**Tuning the lattice parameter c of AlAgTe2 (I-42d) through the share of Te replaced by Se**

The question addressed by these PBEsol calculations in the unnamed plane-wave code is at which share of Te replaced by Se the lattice parameter c of AlAgTe2 (I-42d) equals 11.0276 Å, within a tolerance of 0.0500 Å. Runs can be performed at 0, 50, 75 and 100 %, and at no settings in between.

We start at 75 %, where the calculation yields 11.2837 Å. The value is above the target. Since one run alone does not indicate the direction, a second calculation follows at 50 %, yielding 11.5196 Å. The last step took the value further from the target, so 100 %, on the other side, is tried next, with a result of 11.0318 Å. That value is close enough to the target of 11.0276 Å, and no further runs are needed.